To find the biaxial strain in the (11-20) plane at which the volume per atom of CoRh (WC type) comes to 13.103 Å³, give or take 0.020 Å³, I did a series of MACE-MPA-0 runs in MACE. I have 0, +0.5, +1 and +1.5 % to choose from when setting up runs, and nothing in between.

I began with 0 % and got 12.894 Å³. The result so far is too low. Since stretching a crystal usually gives it more volume, I moved to +1 %, which gives 13.065 Å³. Not far enough yet, so the next run is further along at +1.5 %, which gives 13.155 Å³. The two neighbouring settings +1 % and +1.5 % enclose the target of 13.103 Å³, but both results miss it by more than the tolerance. The best I have is +1 %, which gives 13.065 Å³. By linear interpolation, the target would sit at about +1.21 %.

All runs mentioned so far, in the order I made them:

```
strain (%)	volume per atom (Å³)
0	12.894
1	13.065
1.5	13.155
```